The aim here is to find the pressure at which the band gap of Se2C (P4_2/mnm) reaches 3.01 eV, within 0.06 eV. This is done with calculations using HISS in the unnamed code. The crystal structures used here had been relaxed beforehand with a different method, HSE06+D3. It should be kept in mind that runs are possible only at 0, 1, 2 and 3 GPa.

At 3 GPa, the first calculation gives 2.36 eV. Since the first result was too low and it came from the setting at the very end of the range, the search had to move in the only direction left. This led to 2 GPa, which gave 2.62 eV. The change went the right way without reaching the target. Going further, to 1 GPa, gives 2.97 eV. With this value inside the tolerance, the search is finished.